## SiGe3O8 (R-3): setting volume per atom by biaxial strain in the (0001) plane

Target for SiGe3O8 (R-3): volume per atom of 8.2 Å³, tolerance 0.1 Å³. The setting varied is biaxial strain in the (0001) plane. Calculations use PBEsol in VASP. The available settings are -1.2, 0, +1.2 and +2.4 %, and no others can be run.

At +2.4 % the result is 8.6 Å³. As stretching a crystal usually gives it more volume, a value that is too high calls for a step toward 0 %. That run gives 8.4 Å³.

The step went the right way but too little. At -1.2 % the result is 8.2 Å³. That meets the target of 8.2 Å³ within tolerance. Search closed after three runs.

The table below lists every run from this entry in order of execution.

| strain (%) | volume per atom (Å³) |
|---|---|
| 2.4 | 8.6 |
| 0 | 8.4 |
| -1.2 | 8.2 |